A crystal with a chosen minimum direct gap, picked from crystals that contain gallium

This entry searches 11 crystals that contain gallium for one with a minimum direct gap of 1.25 eV, within 0.08 eV. Candidates are calculated one by one with PBEsol in Quantum ESPRESSO.

The table below gives the volume per atom of every candidate. These values come from earlier calculations.

| candidate | volume per atom (Å³) |
|---|---|
| Al2GaInP4 (Amm2) | 21.529 |
| SrTiGa2O6 (R32) | 10.889 |
| Ga5InN6 (P31m) | 11.974 |
| AlGa2InP4 (Amm2) | 21.418 |
| Ga2O3 (Ia-3) | 10.037 |
| Al2Ga2SbAs3 (Pm) | 24.183 |
| LiGaO2 (P4_12_12) | 11.166 |
| GaAgSeS (I2_12_12_1) | 22.508 |
| Ga2AsN (Cm) | 16.442 |
| GaAl3N4 (Pm-3m) | 8.601 |
| ScGa2InO6 (P3m1) | 11.508 |

For crystals that contain gallium, earlier results indicate that the minimum direct gap is mostly smaller where the volume per atom is larger. The search uses this to decide which candidate to try. Ga5InN6 is calculated first. It gives 1.36 eV. Above the target. A larger volume per atom is needed, so AlGa2InP4 comes next, with 21.418 Å³. Its result is 1.31 eV. This crystal meets the target. Done.